This section determines the strain along [0001] under uniaxial stress at which the minimum direct gap of AlAgO2 (P6_3/mmc) reaches 2.522 eV, within 0.030 eV. The answer is obtained from PBEsol+D3(BJ) calculations in the unnamed code. The available runs are restricted to the settings 0, +1, +2 and +3 %.

The initial run is made at 0 % and gives 2.709 eV. Because the initial run was made at the extreme setting and its value was too high, the search could continue in one direction only. At +2 % the value is 2.352 eV. The last two results, joined by a straight line, reach the target at roughly +1.0 %. At +1 %, the nearest available setting, the result is 2.534 eV. The value is within the tolerance of the target, so the search stops here, after three runs in total.